Among 8 crystals that contain sodium, I looked for one with a band gap of 1.979 eV, within 0.090 eV, calculating one at a time with AM05 in ABINIT. For the geometries, I used structures relaxed with PBEsol.

Each candidate's mean atomic mass was known in advance:

```
candidate	structure	mean atomic mass (u)
Na2ClF	R-3m	25
NaTaN2	R-3m	58
Na2BrF	R-3m	36
NaNO2	Imm2	17
NaInO	P4/mmm	51
Na2IF	R-3m	48
NaAuO2	Cmcm	63
Na2S	antifluorite	26
```

For crystals that contain sodium, previous results suggest that the mean atomic mass and the band gap mostly move in opposite directions. Candidates with a higher mean atomic mass should therefore have a smaller band gap, and I chose on that basis.

Starting with NaInO, I got a band gap of 0.000 eV. That is too low, so the next candidate needed a lower mean atomic mass: Na2S, with 26 u. It gave 2.584 eV. Going by a straight line through the last two results, a mean atomic mass of about 32 u should hit the target. That made Na2BrF, with 36 u, the next choice, and it gave 3.187 eV. The result for Na2BrF moved away from the target, against the rule of thumb, so the mean atomic mass is clearly not all that counts. To bring the value down, I chose Na2IF, with a higher mean atomic mass of 48 u, and it gave 1.918 eV. Since this is within the tolerance, this crystal is the answer, found after four runs.